### Search among crystals that contain tantalum for a crystal with a specified effective hole mass

We searched 13 crystals that contain tantalum for a crystal whose effective hole mass equals 0.57 mₑ to within 0.10 mₑ, calculating one candidate at a time with PBEsol in GPAW.

Earlier calculations had given the band gap of every candidate. These values are collected in the following table.

| candidate | band gap (eV) |
|---|---|
| YTaO4 (P2/c) | 3.967 |
| LaLuTa2O8 (C2) | 3.894 |
| LaScTaNbO8 (Cm) | 3.078 |
| TaCu3S4 (I-42m) | 0.502 |
| Ta2O5 (C2/c) | 3.095 |
| TaCu3As2I2 (Cc) | 0.427 |
| Ca2TaBiO6 (Fm-3m) | 1.707 |
| TaBO4 (I4_1/amd) | 3.539 |
| CaTa2SnO7 (Imma) | 0.968 |
| Ta3SbO10 (P4mm) | 1.430 |
| MgTiTa2O8 (P2) | 2.780 |
| YTaO4 (Cmmm) | 2.695 |
| ScTaO4 (I4_1md) | 3.207 |

Candidates were selected using the trend found earlier for crystals that contain tantalum: a larger band gap mostly came with a larger effective hole mass.

Starting with CaTa2SnO7, we obtained 0.88 mₑ. The result was too high, so a crystal with a smaller band gap was chosen next: TaCu3S4, with a band gap of 0.502 eV. It gave 0.64 mₑ. This crystal met the requirement, and the search ended after two runs.